We now ask which of 12 crystals of space group P-6m2 has a Debye temperature of 531 K, within 20 K, calculating the Debye temperature for one candidate at a time with r2SCAN in the unnamed plane-wave code. From earlier calculations we already know the mean nearest-neighbour distance of each candidate, as listed in the following table.

```
candidate   mean nearest-neighbour distance (Å)
Mo2BAs                                     2.35
TaNbP2                                     2.54
TiTaN2                                     2.16
ZrHfNb2N4                                  2.23
TaW2C3                                     2.20
RbSr2AsBr2                                 3.25
HfNbN2                                     2.23
AlGaIn2Se6                                 2.58
RbPb2AsBr2                                 3.20
TiAl2Ag                                    2.79
W2SiC                                      2.30
NbW2C3                                     2.20
```

Among crystals of space group P-6m2, a larger mean nearest-neighbour distance has mostly gone together with a lower Debye temperature in earlier results. We use this trend to decide which candidate to try next. The first candidate is HfNbN2, and the calculation gives a Debye temperature of 585 K. Since the result is too high, Mo2BAs comes next. Its mean nearest-neighbour distance of 2.35 Å is larger. The calculation gives 550 K. Since this is within the tolerance of the target, this crystal is the one we were looking for.